Calculations with PBE in GPAW are used to find, among 10 crystals that contain tellurium, a crystal with a volume per atom of 25.0 Å³, within 0.3 Å³. The candidates are treated one at a time.

The mean atomic mass of each candidate is already known and is listed in the following table.

| candidate | structure | mean atomic mass (u) |
|---|---|---|
| TaCu3Te2S2 | Cmm2 | 86 |
| ZnHgTeS | R3m | 106 |
| CuGe3Te4 | Cmmm | 99 |
| In2Cu2TeSe2S | C2 | 84 |
| TlCu2Te2 | I4/mmm | 117 |
| FeCo3Te8 | R-3 | 104 |
| TeSeO2 | P4/mmm | 60 |
| Mn2TeO | P-6m2 | 63 |
| Sn2TeS | P4/mmm | 99 |
| GaIn3Te4 | I422 | 116 |

As earlier results for crystals that contain tellurium show, those with a higher mean atomic mass mostly have a larger volume per atom as well, and this relationship informs the order in which candidates are examined.

For TlCu2Te2, the first crystal considered, the volume per atom comes out as 25.4 Å³.

Since the result exceeds the target, the next candidate is chosen with a lower mean atomic mass. This is ZnHgTeS, with a mean atomic mass of 106 u, and its calculation yields 28.0 Å³.

This departs from the rule of thumb: the result for ZnHgTeS lies further from the target, so factors other than the mean atomic mass must also play a part. To lower the result, a candidate with a lower mean atomic mass is selected, namely CuGe3Te4 (99 u). It yields 25.0 Å³.

The deviation from the target lies within the tolerance. This crystal is accordingly the one sought, found after three runs.